## Setting biaxial strain in the (010) plane so that Ti3GeO8 (Cmmm) has the wanted band gap

Question: at which biaxial strain in the (010) plane does the band gap of Ti3GeO8 (Cmmm) reach 1.77 eV, within 0.01 eV? Answered with SCAN calculations in VASP. All geometries come from a prior relaxation with PBE. Calculations can be done at -2.4, -1.2, 0, +1.2 and +2.4 % only.

First run at 0 %: 1.84 eV. This is too high, but one point gives no direction. Trying -2.4 %, which gives 1.96 eV.

Drawing a straight line through the last two results gives about +1.4 %. +1.2 % is the nearest setting and yields 1.77 eV. That is near enough to 1.77 eV, so the search ends after three runs.